This workflow looks for the biaxial strain in the (0001) plane that brings the band gap of AlGa2As3 (P3m1) to 0.27 eV, allowing a deviation of 0.02 eV, and answers the question with PBE calculations in PySCF 2.15.1. Structural relaxation was carried out earlier with PBEsol, and the relaxed structures served as input for these calculations. Calculations are limited to a fixed set of settings, namely 0, +0.8, +1.6 and +2.4 %.

The first run, at 0 %, gives 0.71 eV. With the starting setting at the edge of what is available and its result above the target, the search can only proceed in one direction. It moves to +1.6 %, where the calculation returns 0.42 eV. The linear estimate from the last two runs is about +2.43 %. Taking the nearest available setting, +2.4 %, the calculation gives 0.27 eV. Since the result falls inside the tolerance, the search is complete after three runs.

The table below lists every run described above, in the order in which it was made.

| strain (%) | band gap (eV) |
|---|---|
| 0 | 0.71 |
| 1.6 | 0.42 |
| 2.4 | 0.27 |